Using LDA in CP2K, we look for the biaxial strain in the (0001) plane that brings the mean nearest-neighbour distance of BN (P6_3/mmc) to 1.395 Å, within 0.003 Å. We can run calculations at -4.5, -3, -1.5 and 0 % and at no other settings.

We start at −4.5 %, which gives 1.373 Å. The value so far is too low. Since stretching a crystal usually moves its atoms apart, the next run moves to −1.5 %, which gives 1.416 Å.

Drawing a straight line through the last two results puts the target at roughly −3.0 %. We therefore run at −3 %, the closest setting available, and get 1.394 Å. The result lies within the tolerance, which ends the search after three runs.